The aim was to find the thickness of a film with (100) faces that brings the electron affinity of HfO2 (P4_2/nmc) to 2.091 eV, within 0.020 eV. The calculations used PBEsol in Quantum ESPRESSO 7.5. No setting other than 3.6, 5.3, 7.1 and 8.9 Å is accessible to the calculations.

A first calculation at 8.9 Å yielded 1.863 eV.

Starting at the limit of the range, the first run gave too low a value. The remaining settings all lie on one side of it. Of these, 5.3 Å comes next. Its run gives 2.098 eV. This meets the tolerance. In total, the search required two runs.